**Looking through crystals of four elements for the right maximum zone-centre phonon frequency without LO shift**

The aim here is to find, among 11 crystals of four elements, one with a maximum zone-centre phonon frequency without LO shift of 700.65 cm⁻¹ to within 20.00 cm⁻¹. Each candidate gets its own MACE-MPA-0+D3(BJ) calculation in MACE 0.3.16, one after the other. Earlier calculations already give the bulk modulus of each candidate, listed below.

```
candidate    structure  bulk modulus (GPa)
BaSc2TiO6         Imm2                 123
NaLaAu4O8          I-4                  82
Al2GaInO6        P-3m1                 197
Al2GaB2As5        Imm2                  91
HfSiN2O             Cc                  88
SrCaTi2O6        Fm-3m                 184
Cs2Sn2I3Br3       Pmmm                  20
Na2Al2SeS3          C2                  37
KLaHf2O6        P4/mmm                 178
Al4Ga2As3P3         Pm                  90
LaGaBi2O6           R3                 107
```

We lean on earlier results for crystals of four elements, in which a higher bulk modulus mostly goes together with a higher maximum zone-centre phonon frequency without LO shift.

1. Our first calculation, for NaLaAu4O8, gives 599.97 cm⁻¹.
2. Too low. Going to a higher bulk modulus, we tried LaGaBi2O6 (107 GPa) and got 572.78 cm⁻¹.
3. The rule of thumb did not hold for LaGaBi2O6, whose result is further from the target. Other factors besides the bulk modulus play a part, so we keep going. Since we fell short, the next candidate is BaSc2TiO6, whose bulk modulus is higher at 123 GPa. It comes out at 712.96 cm⁻¹.

This is the one we were looking for, found after three runs.